Which strain along [0001] under uniaxial stress gives InFeO3 (R32) a volume per atom of 11.84 Å³, to within 0.01 Å³? We find out by calculating with PBE in VASP 6.6.1. The settings we can actually compute are -1.5, 0, +1.5 and +3 %, and that is the full list.

Our first try is at 0 %, and it comes out at 11.75 Å³.

Right now we are too low. Here the physics helps: stretching a crystal usually gives it more volume. That points us to +1.5 %, which gives 11.84 Å³.

That is within the tolerance, so we stop here after two runs.